For AlPO4 (P3_121), we search for the biaxial strain in the (0001) plane that brings the minimum direct gap to 5.722 eV, allowing a deviation of 0.006 eV. All runs use PBE in SIESTA 5.4.2. The crystal structures used here had been relaxed beforehand with PBEsol. Only the following settings are available for runs: -1.6, -0.8, 0, +0.8 and +1.6 %.

The run at 0 % comes first and gives 5.788 eV.

The first value lies above the target. To learn which way to move, we add a run at -1.6 %, giving 5.853 eV.

A straight line through the last two runs reaches the target at about +1.62 %. The nearest available setting is +1.6 %, which gives 5.725 eV.

The value falls within the tolerance, so no further runs are needed. In all, the search took three runs.